Picking one of the crystals that contain gallium to match a formation energy

Calculations with PBE in VASP, done one candidate at a time, were used to find which of 12 crystals that contain gallium has a formation energy of -0.61 eV/atom, within 0.02 eV/atom.

Each candidate already has a calculated volume per atom from earlier work. These are the values:

| candidate | structure | volume per atom (Å³) |
|---|---|---|
| Lu3GaO6 | Cm | 13.8 |
| Sm8Ga3Co | P6_3mc | 26.8 |
| GaInSb2 | P-4m2 | 33.2 |
| Ga3InAsP3 | P3m1 | 22.9 |
| Ga4Tl4Te6SeS | Amm2 | 31.0 |
| Al2Ga4AsN5 | P3m1 | 13.7 |
| Al3GaIn2N6 | P1 | 12.4 |
| Ga3InSb3As | R3m | 30.0 |
| Ga3In4As7 | R3m | 27.1 |
| GaFeHg2 | P4_2/mnm | 20.1 |
| YGaNi2 | Pnma | 16.2 |
| Al3Ga3AsP5 | Pmm2 | 21.3 |

The choice is guided by earlier results for crystals that contain gallium, where a larger volume per atom mostly came with a higher formation energy.

First candidate: Ga3InAsP3, with a formation energy of -0.32 eV/atom.

Since the value is too high, a smaller volume per atom is needed. GaFeHg2, with 20.1 Å³, gives 0.13 eV/atom.

GaFeHg2 goes the wrong way relative to the trend. Volume per atom alone does not decide the outcome. Since the value is too high, a smaller volume per atom is needed. Al2Ga4AsN5, with 13.7 Å³, gives -0.60 eV/atom.

That is close enough to -0.61 eV/atom to be within the tolerance, so this crystal is the one sought.